Out of 9 crystals of space group Cc, we look for a crystal whose band gap comes to 0.574 eV, allowing 0.070 eV. Its band gap is computed candidate by candidate with HSE06 in VASP 6.6.1. The structures used here were not relaxed with the same method but had been relaxed beforehand with PBEsol. Each candidate's mean atomic mass, known beforehand, appears in the table that follows.

| candidate | mean atomic mass (u) |
|---|---|
| Al2S3 | 30.0 |
| Cd4SiS6 | 60.9 |
| In2S3 | 65.2 |
| ZnWSe4 | 94.2 |
| TiGeN2O | 32.9 |
| Cd4SnS6 | 69.2 |
| Al2GaP3 | 36.1 |
| YAlGaN3 | 37.9 |
| Ga2S3 | 47.1 |

The choice of candidates is guided by what earlier results show for crystals of space group Cc, namely that those with a higher mean atomic mass mostly have a smaller band gap.

We start with YAlGaN3, for which the calculation gives 3.595 eV. Being above the target, the result points toward a higher mean atomic mass, so we calculate ZnWSe4 (94.2 u) and find 0.556 eV. With that, the search is over, since this crystal matches the target within the tolerance after two runs.